Goal: the pressure at which NaBiS2 (P4/mmm) has a lattice parameter a of 3.936 Å, within 0.004 Å. Calculations with LDA in CP2K. The settings are limited to 0, 1, 2, 3 and 4 GPa.

The first setting, 0 GPa, gives 4.013 Å.

Pressure usually shortens the lattice parameters. With the value too high, this points to 2 GPa, which gives 3.971 Å.

The last two points, joined by a straight line, give about 3.7 GPa. Closest available is 4 GPa, giving 3.934 Å.

This lies within tolerance. No further runs are needed.